Question: at which share of Al replaced by Ge does the lattice parameter a of Al2SbAs (Cm) come to 21.957 Å, within 0.020 Å? I answer it with PBE calculations in the unnamed code. My choice is limited to 0, 4.17, 8.33 and 16.67 %.

At 8.33 % the result is 22.130 Å. The value is too high, and one run gives no direction. Second run at 16.67 %: 22.436 Å. A straight line through the last two runs reaches the target at about 3.6 %. The nearest setting available is 4.17 %, which gives 22.096 Å. Closer, not there yet. I continue to 0 % and get 21.968 Å. This result is within the tolerance, so no further runs are needed.